### Crystals of space group P2/m: screening by volume per atom

The aim is a volume per atom of 7.98 Å³, within 0.40 Å³, among 14 crystals of space group P2/m. Each candidate gets its own PET-OMat-S calculation in UPET. Already available for every candidate is the mean atomic mass, listed here.

```
candidate	mean atomic mass (u)
Nb3W	116
Zr2HfTiO8	45
MnFe2Pt3	125
AlIn3Cu4O8	47
MnFe2CoPd2	73
ZrHf2C2N	81
CrNiB8	20
Zr2Hf3CrN6	71
ZrW2Mo	139
OsAsP	99
SrNb2C2	59
TiNb5Co8Ag2	75
Sc7GaN8	31
ScAlGaInN4	39
```

Among crystals of space group P2/m, a higher mean atomic mass has mostly gone with a larger volume per atom in earlier results, so the choice is made with that in mind. SrNb2C2 is calculated first and gives 17.61 Å³. Above target, so the next pick is CrNiB8, whose mean atomic mass, 20 u, is lower. Result: 7.37 Å³. The two most recent results, joined by a straight line, point to a mean atomic mass of roughly 22 u. Sc7GaN8, with 31 u, is the nearest remaining candidate, and its calculation gave 11.35 Å³. Search closed without a result. The target was 7.98 Å³, and from the completed runs and the search rule the mean atomic mass needed falls between 20 u and 31 u. For the candidates still untried, every mean atomic mass lies outside that range. CrNiB8's result of 7.37 Å³ came closest.